The goal is to find the pressure at which the density of TiTaRu2 (Heusler) comes to 11.79 g/cm³, give or take 0.03 g/cm³. The tool for this is SevenNet-0, run in SevenNet 0.13.0. The calculations could be run only at 0, 3, 6 and 12 GPa.

The first run, at 12 GPa, gives 12.18 g/cm³. A known effect guides the next step: pressure raises the density. The value so far is too high. So the search moves to 3 GPa. That run gives 11.78 g/cm³. That counts as a match for 11.79 g/cm³. The search stops after two runs.